To find the biaxial strain in the (0001) plane at which the maximum zone-centre phonon frequency without LO shift of MoSeS (P-3m1) comes to 456.5 cm⁻¹, give or take 0.8 cm⁻¹, I did a series of PBE+D3(BJ) runs in VASP 6.6.1. The only settings available for runs are -4.5, -3, -1.5 and 0 %.

Starting at 0 %, I get 440.6 cm⁻¹.

Since the starting setting was already an extreme one and the result was too low, I could only move in one direction. The next run, with -3 %, gives 451.6 cm⁻¹.

The linear estimate from the last two points is about -4.3 %. I ran the closest available setting, -4.5 %, and got 456.4 cm⁻¹.

The target of 456.5 cm⁻¹ is met within the tolerance, and the search stops.